Among 13 films that contain gallium, I looked for one with a band gap of 1.444 eV within 0.050 eV, calculating the band gap with PBE in the unnamed plane-wave code for one candidate at a time. The following table gives the previously calculated mean nearest-neighbour distance for each candidate.

```
candidate	crystal structure	film	mean nearest-neighbour distance (Å)
GaAs(10-10)	wurtzite	10.5 Å	2.4506
Al2Ga2InSb5(11-20)	R3m	6.7 Å	2.7029
Al5GaCo(001)	–	13 Å, Ga at the surface	2.6030
YGaIn2N4(010)	Cm	3.6 Å	1.9709
Ga5AsP4(11-20)	R3m	7.9 Å	2.3695
GaIn3N4(010)	Cm	7.0 Å	2.0223
Zr3Hf2Ga(11-20)	–	10 Å, Ga at the surface	2.9709
Sc2Ta2GaAs(110)	F222	9.1 Å	2.7445
Al2Ga3P5(11-20)	R3m	5.8 Å	2.3584
Al2Ga2Sb3As(11-20)	R3m	4.3 Å	2.5646
GaBi(100)	P4/nmm	4.7 Å	3.0352
Al3GaInAs5(11-20)	R3m	8.2 Å	2.4796
Ga3InSb2As2(11-20)	P3m1	8.6 Å	2.5533
```

For films that contain gallium, previous results indicate that the band gap is mostly smaller when the mean nearest-neighbour distance is larger. This guided my selection.

1. I started the search with Zr3Hf2Ga(11-20), whose band gap came out as 0.000 eV.
2. Since the result is below the target, the next candidate was GaIn3N4(010), with a smaller mean nearest-neighbour distance of 2.0223 Å. This gave 0.658 eV.
3. This is too low, so I turned to a crystal with a smaller mean nearest-neighbour distance: YGaIn2N4(010), whose mean nearest-neighbour distance is 1.9709 Å. It gave 1.430 eV.

This crystal is therefore the one I was looking for.